The task is to find, among 14 crystals of space group P3m1 that contain oxygen, a crystal whose mean nearest-neighbour distance is 2.103 Å. A deviation of 0.020 Å is allowed. The calculations use LDA in VASP 6.6.1, one crystal after another.

The mean atomic mass of each candidate is already known. It is listed below.

\begin{tabular}{lr}
\hline
candidate & mean atomic mass (u) \\
\hline
LaAgSO & 74 \\
Cu2SeO & 56 \\
GePbCO & 77 \\
ScBiO3 & 60 \\
ReWMoO9 & 51 \\
LaAgSeO & 85 \\
Zn2CdO3 & 49 \\
MgZn5O6 & 37 \\
LaAgTeO & 98 \\
Rb2KTaNb2O9 & 48 \\
Mg2ZnO3 & 27 \\
MgZn3O4 & 36 \\
LuScO3 & 54 \\
Ta4Se7O & 108 \\
\hline
\end{tabular}

Earlier results for crystals of space group P3m1 that contain oxygen show that those with a higher mean atomic mass mostly have a larger mean nearest-neighbour distance. We use this to choose the next candidate.

First we calculate LaAgTeO. This gives 2.399 Å. We are too high. A crystal with a lower mean atomic mass should help. ScBiO3 has 60 u and gives 2.188 Å. The last two results define a straight line. On it, the target falls at a mean atomic mass of about 45 u. Rb2KTaNb2O9 comes closest, with 48 u, and gives 2.098 Å. This is the crystal sought. We found it after three runs.